### Finding the strain along [001] under uniaxial stress at which Ba3In2O6 (I4/mmm) reaches a set volume per atom

We look for the strain along [001] under uniaxial stress that brings the volume per atom of Ba3In2O6 (I4/mmm) to 18.245 Å³, within 0.020 Å³, calculating each setting with PBE in CP2K. The settings available for the runs are -2.4, -1.2, 0, +1.2 and +2.4 %, and no others.

First setting: 0 %. Result: 18.125 Å³. So far the result is too low. We know that stretching a crystal usually gives it more volume, so the next run uses +1.2 %. It gives 18.240 Å³. The result matches the target within the tolerance, so we stop here.